### A screen of crystals that contain tantalum for a target Young's modulus

Among 13 crystals that contain tantalum, one with a Young's modulus of 406.3 GPa is sought. The tolerance is 10.0 GPa. Calculations run one by one with UPET 0.3.1 and PET-OMat-S.

Earlier calculations provide the formation energy for all candidates. The table gives them.

```json
[
  {"candidate": "Ta2CrC2", "structure": "R-3m", "formation energy (eV/atom)": -0.324},
  {"candidate": "TaCoRuMo", "structure": "Pmmm", "formation energy (eV/atom)": -0.054},
  {"candidate": "Ta5NbN6", "structure": "Imm2", "formation energy (eV/atom)": -1.183},
  {"candidate": "Zr2Ta2VN5", "structure": "P-6m2", "formation energy (eV/atom)": -1.247},
  {"candidate": "Ta4PC3", "structure": "Pm-3m", "formation energy (eV/atom)": -0.303},
  {"candidate": "TaNbMoC2", "structure": "R3m", "formation energy (eV/atom)": -0.460},
  {"candidate": "Ta2NbC3", "structure": "Immm", "formation energy (eV/atom)": -0.605},
  {"candidate": "TaNbC", "structure": "P-3m1", "formation energy (eV/atom)": -0.574},
  {"candidate": "Ti2TaC2N", "structure": "P-3m1", "formation energy (eV/atom)": -1.136},
  {"candidate": "HfTiTa2Nb2C6", "structure": "P3m1", "formation energy (eV/atom)": -0.731},
  {"candidate": "TaNbCN", "structure": "P6_3mc", "formation energy (eV/atom)": -0.821},
  {"candidate": "Ta2V2Si7Ge", "structure": "Imm2", "formation energy (eV/atom)": -0.332},
  {"candidate": "TaIrSi", "structure": "half-Heusler", "formation energy (eV/atom)": -0.714}
]
```

The choice of candidate follows a rule for crystals that contain tantalum. In earlier results, a higher formation energy mostly came with a lower Young's modulus. First, Ta4PC3 is calculated. It gives 299.9 GPa. The value is too low. The search moves to a lower formation energy. For TaIrSi, with -0.714 eV/atom, the result is 200.2 GPa. The calculation for TaIrSi did not bring the target closer. Clearly the formation energy does not decide alone. The search continues. A result that is too low calls for a lower formation energy. The candidate Ta5NbN6 has -1.183 eV/atom. It yields 444.3 GPa. The last two results, joined by a straight line, suggest a formation energy of about -1.110 eV/atom. Among those left, Ti2TaC2N (-1.136 eV/atom) is closest, and it gives 410.9 GPa. The crystal matches the target within the tolerance. No further candidates are needed.